This section searches 9 crystals of four elements for a volume per atom of 10.671 Å³ within 0.400 Å³, calculating one candidate after another with PBEsol in Quantum ESPRESSO 7.5. Values of mean atomic mass, already known for all candidates, are as follows.

```
candidate	mean atomic mass (u)
CuRh2N2Cl2 (R3m)	53
TaWCN (P-6m2)	98
Y2ScInN4 (P4mm)	49
HfTiW2Mo2 (Imm2)	131
Mg2ZnCdO4 (R-3m)	36
Zr3HfCN3 (R3m)	63
RbCuAgBr4 (I-4m2)	82
LaTiSe2N (I2_12_12_1)	72
NaInPtPb (F-43m)	135
```

For crystals of four elements, earlier results indicate that the volume per atom is mostly larger where the mean atomic mass is higher. The search uses this as a guide.

Run 1: RbCuAgBr4, 34.012 Å³. Too high. Next: Mg2ZnCdO4, with a lower mean atomic mass (36 u). Result: 10.351 Å³. The tolerance is met, and this crystal is the one looked for. The search took two runs.